### Reaching a set ionisation energy in TiO2 (P4_2/mnm) by adjusting the thickness of a film with (100) faces

At which thickness of a film with (100) faces does the ionisation energy of TiO2 (P4_2/mnm) come to 7.95 eV, within 0.02 eV? Calculations with PBE in CP2K 2026.2 answer this. No values are stored for settings other than 4.6, 7, 9.3 and 11.6 Å.

A first calculation at 11.6 Å yields 7.59 eV. With the first run at an extreme setting and a result below the target, there is no room to go further out. The search continues with 7 Å and obtains 7.73 eV. The change went the right way and fell short, so the search continues to 4.6 Å, where the result is 7.96 eV. With the target of 7.95 eV met within the tolerance, the search ends.

The table below lists every run described above, in the order in which they were made.

\begin{tabular}{lr}
\hline
thickness (Å) & ionisation energy (eV) \\
\hline
11.6 & 7.59 \\
7 & 7.73 \\
4.6 & 7.96 \\
\hline
\end{tabular}